Which of 12 crystals of space group I4/mmm has a maximum zone-centre phonon frequency without LO shift of 650 cm⁻¹, within 50 cm⁻¹? We calculate the maximum zone-centre phonon frequency without LO shift with PET-OMAD-S in UPET, one candidate at a time. Each candidate comes with a known mean atomic mass, listed here:

| candidate | mean atomic mass (u) |
|---|---|
| Ti2MoN3 | 39.0 |
| HfTi2CN2 | 52.4 |
| YC2 | 37.6 |
| Ca2ZnH6 | 16.8 |
| CaNi2Ge2 | 60.5 |
| SrAg2Ge2 | 89.7 |
| TaNi3 | 89.3 |
| TiAl4 | 31.2 |
| Zr2TiC3 | 44.4 |
| Zr2HfCN2 | 66.8 |
| NbW4 | 165.7 |
| SnPb4Se5 | 134.2 |

Among crystals of space group I4/mmm, a higher mean atomic mass mostly goes with a lower maximum zone-centre phonon frequency without LO shift, according to earlier results. That helps us pick the next candidate. First up is TaNi3, with a maximum zone-centre phonon frequency without LO shift of 244 cm⁻¹. Too low. The next candidate should have a lower mean atomic mass. We choose HfTi2CN2, whose mean atomic mass is 52.4 u, and get 668 cm⁻¹. It meets the target within the tolerance. We have found our crystal.